In this section I look for the pressure that brings the shear modulus of TiSi2 (Fddd) to 140 GPa, within 1 GPa, with calculations done in VASP 6.6.1 at the PBEsol level. Only the settings 0, 4, 8 and 12 GPa were available for the runs.

I started with a run at 0 GPa, which gives 120 GPa. A value below the target was obtained in the first run, which used a setting at one end of the range. The search is therefore continued on the one remaining side, with 8 GPa. The result is 134 GPa. According to a straight line through the last two points, the target lies at about 11.4 GPa. The nearest setting that can be used is 12 GPa, which gives 140 GPa. This is close enough to the target of 140 GPa, so the search ended after three runs.